# Lattice parameter c of ZrHfSi2O8 (Amm2) as a function of pressure

Target for ZrHfSi2O8 (Amm2): lattice parameter c of 11.5861 Å, tolerance 0.0500 Å. The setting varied is pressure. Calculations use PBE+D3(BJ) in VASP. Runs are possible only at 0, 1.5, 3 and 6 GPa.

Run 1: 0 GPa, result 12.2021 Å. As pressure usually shortens the lattice parameters, a value that is too high calls for a step toward 1.5 GPa. That run gives 11.8481 Å. A straight line through the last two runs reaches the target near 2.6 GPa. Nearest available setting 3 GPa gives 11.5854 Å. That meets the target of 11.5861 Å within tolerance. Search closed after three runs.